To find which of 11 crystals of three elements came to an effective hole mass of 0.255 mₑ, within 0.060 mₑ, candidates were calculated singly in VASP 6.6.1 with revTPSS. Structural relaxation had been done beforehand with PBEsol. Values of minimum direct gap from earlier calculations were available for all candidates and are given below.

```json
[
  {"candidate": "Zr2Si3C5 (R3m)", "minimum direct gap (eV)": 1.167},
  {"candidate": "ZnHgS2 (P6_3mc)", "minimum direct gap (eV)": 0.595},
  {"candidate": "YAlN2 (C2/m)", "minimum direct gap (eV)": 1.933},
  {"candidate": "ScH2F (P4/mmm)", "minimum direct gap (eV)": 2.770},
  {"candidate": "Ga3InN4 (Amm2)", "minimum direct gap (eV)": 0.668},
  {"candidate": "SiPbC2 (P3m1)", "minimum direct gap (eV)": 0.316},
  {"candidate": "InB3N4 (P-43m)", "minimum direct gap (eV)": 3.410},
  {"candidate": "Si2As2O (Cmc2_1)", "minimum direct gap (eV)": 1.321},
  {"candidate": "ZnBeS2 (P6_3mc)", "minimum direct gap (eV)": 3.429},
  {"candidate": "PbTiO3 (cubic perovskite)", "minimum direct gap (eV)": 1.620},
  {"candidate": "CsCu2Cl3 (Cmcm)", "minimum direct gap (eV)": 2.111}
]
```

For crystals of three elements, earlier results indicated that the effective hole mass was mostly larger where the minimum direct gap was larger. This rule guided the search. First, CsCu2Cl3 was taken, giving an effective hole mass of 3.513 mₑ. A candidate with a smaller minimum direct gap was needed because the result was too high. SiPbC2, with 0.316 eV, gave 0.182 mₑ. A straight line through the last two results put the target at a minimum direct gap of about 0.355 eV. Of the remaining candidates, ZnHgS2 came nearest, at 0.595 eV, and it gave 0.228 mₑ. This was the crystal sought, and the search ended after three runs.